Adjustment of pressure to meet a mean nearest-neighbour distance specification for Ga3AlN4 (P3m1)

To find the pressure that brings the mean nearest-neighbour distance of Ga3AlN4 (P3m1) to 1.894 Å (within 0.003 Å), a series of PET-MAD-S 1.6 calculations was run in UPET. Only the following settings can be checked: 0, 5, 10 and 20 GPa.

Run 1 was made at 0 GPa and gave 1.924 Å.

Current result: too high. It is known that pressure usually brings the atoms closer together. That points to 10 GPa, which gives 1.894 Å. Since this is within tolerance, the search ends after two runs.